### Choosing the biaxial strain in the (001) plane that gives Sr2NbRuO6 (P4/mmm) its target volume per atom

The volume per atom of Sr2NbRuO6 (P4/mmm) is to be brought to 13.638 Å³, within 0.020 Å³, by choosing the biaxial strain in the (001) plane. Each run is a MACE-MPA-0 calculation in MACE. We may carry out runs at 0, +1, +2 and +3 % and at no intermediate or additional settings.

At 0 % the result is 13.332 Å³.

So far the result is too low, and stretching a crystal usually gives it more volume. This points to +2 %, where we obtain 13.645 Å³.

The result agrees with the target of 13.638 Å³ within the tolerance, so no further runs are needed.

Interpolation between the runs puts the exact value of 13.638 Å³ at about +1.96 %.